Finding the pressure at which AlInAs2 (P-4m2) reaches a given minimum direct gap

In this exercise we look for the pressure at which AlInAs2 (P-4m2) has a minimum direct gap of 1.399 eV, within 0.030 eV. The calculations are done with r2SCAN in GPAW 26.7.0. We are restricted to the settings 0, 2, 4, 6 and 8 GPa, and no other runs can be performed.

Our first run is made at 0 GPa, and it gives 1.196 eV.

With the first setting taken from one end of the range, the value it gives is too low, and so the search can only continue in one direction. Moving on to 2 GPa, we obtain 1.385 eV.

The result lies within the tolerance, and the search for 1.399 eV is complete after two runs.